Goal: find the pressure at which InB5As6 (Amm2) has a lattice parameter b of 3.438 Å within 0.003 Å, using rev-vdW-DF2 calculations in VASP. At settings other than 0, 1.5, 3 and 6 GPa, no runs can be done.

The search begins at 0 GPa, with a result of 3.489 Å. It is known that pressure usually shortens the lattice parameters. With the current value too high, that points to 3 GPa, and the run there gives 3.460 Å. Following a straight line through the last two runs leads to about 5.3 GPa. At 6 GPa, nearest to that, the result is 3.438 Å. The target of 3.438 Å is met within the tolerance, and the search is complete after three runs.